The aim is to find the strain along [111] under uniaxial stress at which TiN (rock salt) has a volume per atom of 9.476 Å³ within 0.008 Å³, using PBE calculations in VASP 6.6.1. Runs are available only at -3.6, -2.4, -1.2 and 0 %.

At 0 %, the starting point, the result is 9.590 Å³. The current value is too high, and stretching a crystal usually gives it more volume. This points to -1.2 % as the next setting. It gives 9.534 Å³. The last two results, joined by a straight line, point to about -2.4 %. We run the nearest available setting, -2.4 %, and obtain 9.479 Å³. This meets the target of 9.476 Å³ within the allowed deviation. No further runs are needed.